Among 17 crystals that contain indium, a crystal with a transverse speed of sound of 1.62 km/s, within 0.09 km/s, was sought. The transverse speed of sound was calculated for one candidate at a time with MACE-MPA-0 in MACE 0.3.16.

Known values of the mean atomic mass for the candidates are as follows.

```
candidate,mean atomic mass (u)
Li2LaIn (Heusler),67
AlGa6InO12 (P1),38
Ga2In3Sb4As (R3m),105
La2InCu (P4/mmm),114
Sc3InN4 (Pm-3m),38
GaIn5As3N3 (Cm),76
Sc5InN6 (P-6m2),35
Al3Ga4InO12 (R3),33
AlInSe3 (R3c),76
Ga2In2SbP3 (Cmm2),73
Al2GaIn2P5 (Cm),51
Al2Ga2InAsP4 (Cm),51
ScGa2InO6 (P-3m1),40
AlInCu2O4 (P-3m1),42
Sc3Zn2InO8 (R-3m),36
Na2In2SeO3 (Imm2),50
InCuSeS (Pmm2),72
```

Among crystals that contain indium, a higher mean atomic mass has mostly gone with a lower transverse speed of sound in earlier results, and the selection was made accordingly.

The search starts with Al2GaIn2P5, which gives 3.23 km/s. This is above the target, so a crystal with a higher mean atomic mass was chosen next: Ga2In3Sb4As, whose mean atomic mass is 105 u. It gives 1.92 km/s. The result is too high. The next candidate, La2InCu, has a higher mean atomic mass (114 u) and gives 1.65 km/s. With this result within the tolerance, the search is complete. It required three runs.